**Finding the share of Co replaced by Ir that gives Co4C (Pm-3m) the wanted density**

We want to find the share of Co replaced by Ir at which Co4C (Pm-3m) has a density of 11.8 g/cm³, give or take 0.6 g/cm³. To find it, we run PBE in VASP. The set of possible runs is limited to 0, 25, 50, 75 and 100 %.

Our first setting is 50 %, and it gives 14.3 g/cm³. That's too high, but one run doesn't tell us which way to go, so we try 100 % next. It gives 19.2 g/cm³. If we draw a straight line through the last two runs, it reaches the target at about 24 %. The nearest setting we can use is 25 %, and that gives 11.7 g/cm³. That meets the target of 11.8 g/cm³ within the tolerance. The search took three runs in total.